## Which of the films with (001) faces that contain copper meets a set surface energy

Among 13 films with (001) faces that contain copper, one with a surface energy of 1.45 J/m², within 0.05 J/m², was sought. Candidates were calculated one after another with EAM in LAMMPS 22 Jul 2025. The mean nearest-neighbour distance of each candidate was known from earlier calculations and is listed below.

<table>
<tr><th>candidate</th><th>crystal structure</th><th>film</th><th>mean nearest-neighbour distance (Å)</th></tr>
<tr><td>Al2CuAg2(001)</td><td>Immm</td><td>13.6 Å</td><td>2.720</td></tr>
<tr><td>Co2Cu3(001)</td><td>Immm</td><td>6.3 Å</td><td>2.500</td></tr>
<tr><td>NiCu2(001)</td><td>Immm</td><td>11.2 Å</td><td>2.505</td></tr>
<tr><td>Ni3CuPt2(001)</td><td>P2/m</td><td>6.2 Å</td><td>2.494</td></tr>
<tr><td>TiCu2(001)</td><td>Cmcm</td><td>10.9 Å</td><td>2.571</td></tr>
<tr><td>Al2Cu3(001)</td><td>C2/m</td><td>12.7 Å</td><td>2.512</td></tr>
<tr><td>AlCu(001)</td><td>C2/m</td><td>21.6 Å</td><td>2.564</td></tr>
<tr><td>Cu(001)</td><td>fcc</td><td>5.5 Å</td><td>2.535</td></tr>
<tr><td>AlCu5(001)</td><td>P2/m</td><td>19.0 Å</td><td>2.548</td></tr>
<tr><td>TiCu(001)</td><td>P4/nmm</td><td>11.9 Å</td><td>2.602</td></tr>
<tr><td>Cu6Ag(001)</td><td>C2/m</td><td>5.7 Å</td><td>2.545</td></tr>
<tr><td>CuAu2(001)</td><td>C2/c</td><td>9.1 Å</td><td>2.639</td></tr>
<tr><td>NiCu5(001)</td><td>P2/m</td><td>18.7 Å</td><td>2.528</td></tr>
</table>

Among films with (001) faces that contain copper, a larger mean nearest-neighbour distance had mostly gone with a lower surface energy in earlier results. The search used this as a guide, within films with (001) faces that contain copper only.

1. For AlCu5(001), the first candidate, the result was 1.30 J/m².
2. Below target, so the search moved to a smaller mean nearest-neighbour distance: NiCu5(001) (2.528 Å) gave 1.46 J/m².

This crystal met the target, so the search stopped here.